At what biaxial strain in the (001) plane does the in-plane stress of V3B2 (P4/mbm) reach -7.428 GPa, within 0.700 GPa? Calculations with SevenNet-l3i5 in SevenNet 0.13.0 are used to answer this. The settings open to calculation are restricted to -1.6, -0.8, +0.8 and +1.6 %.

The first calculation, at -0.8 %, yields -3.653 GPa.

The last value was too high, and more stretching needs more tensile stress. Accordingly, -1.6 % is tried next and yields -7.366 GPa.

That result lies within the tolerance, and the search is complete.